Among 10 crystals of space group I-4m2, we look for a minimum direct gap of 0.95 eV, give or take 0.09 eV. The candidates are calculated one after another using PBEsol in VASP. The crystal structures were relaxed beforehand with PBE. The candidates and their mean atomic mass, which is known in advance, are as follows.

| candidate | mean atomic mass (u) |
|---|---|
| Al3SbAs2 | 58.8 |
| Si4Ge5Sn | 59.4 |
| Zn5TeS4 | 58.3 |
| HfTiO4 | 48.4 |
| HfSi2GeO8 | 36.3 |
| Si6GeC7 | 23.2 |
| HfSi2SnO8 | 40.1 |
| Sc2GeTe4 | 96.1 |
| AlGa4N5 | 37.6 |
| Al5BiSb4 | 83.1 |

Earlier results give us a hint for crystals of space group I-4m2. Those whose mean atomic mass is higher mostly have a minimum direct gap that is smaller, so we pick candidates with that in mind.

First up is HfTiO4. Its minimum direct gap is 2.40 eV.

Since the result is above the target, we pick a crystal with a higher mean atomic mass, namely Al5BiSb4 (83.1 u). It gives 0.83 eV.

We need to go up, so we try a lower mean atomic mass: Si4Ge5Sn at 59.4 u, which gives 0.20 eV.

The rule of thumb does not hold for Si4Ge5Sn, whose result moved away from the target. Other factors besides the mean atomic mass matter, so we carry on. Since the result is below the target, we pick a crystal with a lower mean atomic mass, namely Zn5TeS4 (58.3 u). It gives 0.97 eV.

This crystal is the one we were looking for, and the search stops here.